**Reaching a wanted uniaxial stress in Co2PdPbO4 (P2/m): a scan of the strain along [010] under uniaxial stress**

At which strain along [010] under uniaxial stress does the uniaxial stress of Co2PdPbO4 (P2/m) come to 3.921 GPa, within 0.400 GPa? This is answered with calculations using PBEsol in VASP. The choice is limited to -1.5, -0.75, +0.75 and +1.5 %, because runs were possible only at these settings.

The search begins at -1.5 %, and the result there is -4.188 GPa. Up to this point the value was too low. It is known that more stretching needs more tensile stress, so the search moved to -0.75 % and obtained -2.054 GPa.

The last two runs give a linear estimate of about +1.35 %. The nearest setting to this is +1.5 %, where the result is 3.860 GPa. The result lies close enough to 3.921 GPa to count as a match, and the search stopped here.